We are given 10 crystals that contain tantalum and need one with a formation energy of -0.253 eV/atom, to within 0.020 eV/atom. Candidates are calculated one by one using PET-OMat-S in UPET 0.3.1.

From earlier calculations we already have the mean nearest-neighbour distance for every candidate:

| candidate | structure | mean nearest-neighbour distance (Å) |
|---|---|---|
| Ta2C | Pbcn | 2.17 |
| TaNbW2 | P4/mmm | 2.81 |
| TiTaSi2Ge2 | F222 | 2.59 |
| TiTaSiGe | Pm | 2.55 |
| TaMoN | R3m | 2.16 |
| TaNi3 | Pmmn | 2.53 |
| Zr3Ta3Sn4 | Amm2 | 2.86 |
| TaCoCu | Imma | 2.53 |
| Ta3Nb4Ru7 | P4mm | 2.72 |
| TaVIr | Pnma | 2.50 |

Earlier results for crystals that contain tantalum show that those with a larger mean nearest-neighbour distance mostly have a higher formation energy. This guides the choice of the next candidate. The first candidate is TaNi3, whose formation energy comes out as -0.362 eV/atom. To bring the value up, the next candidate has a larger mean nearest-neighbour distance: TiTaSi2Ge2 (2.59 Å). It returns -0.400 eV/atom. For TiTaSi2Ge2, the outcome runs against the tendency, so mean nearest-neighbour distance does not account for everything. The search goes on. As the value falls short of the target, the next candidate should have a larger mean nearest-neighbour distance. This is Ta3Nb4Ru7, at 2.72 Å, which gives -0.240 eV/atom. That result matches the target of -0.253 eV/atom, and the search stops after three runs.